## The density of ZrSiTe (P4/nmm) as a function of biaxial strain in the (100) plane

The question here is which biaxial strain in the (100) plane gives ZrSiTe (P4/nmm) a density of 6.86 g/cm³, within 0.01 g/cm³, and we settled it with LDA calculations in GPAW 26.7.0. The available runs are restricted to -0.5, 0, +0.5 and +1 %, and intermediate settings were not computed.

The first run, at 0 %, gives 6.82 g/cm³.

So far the result is too low. Because stretching a crystal usually lowers its density, the search continued with −0.5 % and obtained 6.86 g/cm³. This lies within the tolerance around the target of 6.86 g/cm³, so the search ends after two runs.